Here are 10 crystals that contain cadmium. We want one whose maximum zone-centre phonon frequency without LO shift comes to 285.99 cm⁻¹, within 50.00 cm⁻¹. Candidates are calculated one after another with PET-OMAD-S in UPET 0.3.1. Each candidate's mean nearest-neighbour distance is already known from past calculations. The table gathers them in one place.

```
candidate      structure  mean nearest-neighbour distance (Å)
Mg2CdWTe6          Fm-3m                               2.9108
Cd3BiP              Pmm2                               2.7150
CdNiO4              Imma                               1.7271
ScInCdC2           P-4m2                               2.3414
Cd6Te5Se            P2/m                               2.9205
CdSnPbSe3           I4mm                               2.8053
Zn2CdHg3Se3S3       P31m                               2.4405
CdCN2               R-3m                               1.5152
CdCO3               R-3c                               1.4920
CaCd2P2            P-3m1                               2.6679
```

For crystals that contain cadmium, the mean nearest-neighbour distance and the maximum zone-centre phonon frequency without LO shift tend to move in opposite directions. Earlier results show that a larger mean nearest-neighbour distance mostly means a lower maximum zone-centre phonon frequency without LO shift. The search follows that hint. The search opens with Mg2CdWTe6. Its maximum zone-centre phonon frequency without LO shift is 206.01 cm⁻¹. This is below the target. A candidate with a smaller mean nearest-neighbour distance should help, and CdSnPbSe3 has one, at 2.8053 Å. Its result is 157.97 cm⁻¹. Against expectation, the result for CdSnPbSe3 drifts away from the target. So the mean nearest-neighbour distance is only part of the picture. The search carries on. Since the value falls short, we look for a smaller mean nearest-neighbour distance. CaCd2P2 has 2.6679 Å, and its result is 249.49 cm⁻¹. The result falls within the tolerance. This is the crystal the search set out to find.